# Finding the pressure that gives Zr4Pt7Ge6 (Im-3m) the wanted mean nearest-neighbour distance

In this exercise, the pressure is varied until the mean nearest-neighbour distance of Zr4Pt7Ge6 (Im-3m) lies within 0.0020 Å of 2.6588 Å. The mean nearest-neighbour distance is calculated with PBEsol in VASP. Keep in mind that calculations are possible at 0, 2.5, 5 and 10 GPa only.

At 2.5 GPa, the first run gives 2.6474 Å.
So far the result is too low, and it is known that pressure usually brings the atoms closer together. The search therefore continues with 0 GPa and obtains 2.6599 Å.
With this, the result is within the tolerance and we stop after two runs.